Target density among crystals that contain nitrogen

Which of 12 crystals that contain nitrogen has a density of 7.169 g/cm³, within 0.400 g/cm³? I calculate the density with PBE in the unnamed plane-wave code, one candidate at a time.

For all candidates, the mean atomic mass is known in advance:

```
candidate,mean atomic mass (u)
Y2Sc3AlN6 (C2/m),35
Y2ScAlN4 (I4/mmm),38
HfW2N3 (I4/mmm),98
Ta6C2N (P312),125
Ge3Sn3N8 (Cc),49
LiPbN (P4_2/mmc),76
ScAlIn2N4 (Pmmm),45
SrLi2PbN2 (Fmmm),56
AlInSbN (P3m1),69
ScAl2In3N6 (P31m),44
ZrCr3N4 (Cmmm),38
Li2PdPt2SN8 (C2/m),47
```

Among crystals that contain nitrogen, those with a higher mean atomic mass have mostly shown a higher density in earlier results. I relied on this when selecting candidates. I start with Ge3Sn3N8, whose density comes out at 5.467 g/cm³. That is too low, so I take a crystal with a higher mean atomic mass next: SrLi2PbN2, with 56 u. It gives 5.229 g/cm³. Contrary to the rule of thumb, SrLi2PbN2 took the value further from the target. The mean atomic mass clearly does not decide everything, and I go on. To bring the value up, I pick AlInSbN, with a higher mean atomic mass (69 u), and get 5.188 g/cm³. The result for AlInSbN moved away from the target, against the rule of thumb, so the mean atomic mass is not all that counts. I continue the search. Since the value is below the target, I choose LiPbN, whose mean atomic mass is higher at 76 u. Its result is 7.292 g/cm³. This is the crystal I was looking for.